# Selecting a crystal with a set transverse speed of sound from crystals of space group Cm

Task: find which of 10 crystals of space group Cm has a transverse speed of sound of 2.468 km/s, within 0.020 km/s. The transverse speed of sound is calculated for one candidate at a time with GFN1-xTB in tblite. Known mean atomic mass for all candidates:

| candidate | mean atomic mass (u) |
|---|---|
| SiGe3 | 61 |
| Ga5InP6 | 54 |
| Al2Ga6As7P | 64 |
| Al2GaAs3 | 58 |
| AlB4AsN4 | 20 |
| AlGa5As6 | 69 |
| Al2Ga2InAs2P3 | 55 |
| AlGa3InAsP4 | 55 |
| SiGe3Sn2 | 81 |
| Al4Ga3InAs2P6 | 48 |

Among crystals of space group Cm, earlier results show that a higher mean atomic mass mostly goes with a lower transverse speed of sound. This guides the choice of candidates.

The search starts with Al2GaAs3, whose transverse speed of sound comes out as 2.577 km/s. To lower the result, Al2Ga6As7P is tried, with a higher mean atomic mass of 64 u. It gives 2.525 km/s. From a straight line through the last two runs, the target lies near a mean atomic mass of 71 u. AlGa5As6 (69 u) is nearest among the rest and gives 2.457 km/s. With this crystal the target 2.468 km/s is met, and the search ends after three runs.